Search for the pressure that sets the lattice parameter a of Sr2ZrTiO6 (I4/m)

At what pressure does the lattice parameter a of Sr2ZrTiO6 (I4/m) reach 5.6076 Å, within 0.0050 Å? Calculations with PBE in GPAW are used to answer this. Calculations are available only at 0, 2, 4, 6 and 8 GPa.

A first calculation at 0 GPa gives 5.6832 Å.

It is known that pressure usually shortens the lattice parameters. With the value so far too high, the search moves to 2 GPa, which yields 5.6563 Å.

From a linear estimate through the last two points, the target lies at about 5.6 GPa. The run at the nearest available setting, 6 GPa, gives 5.6065 Å.

The result lies within the tolerance, so the search stops here.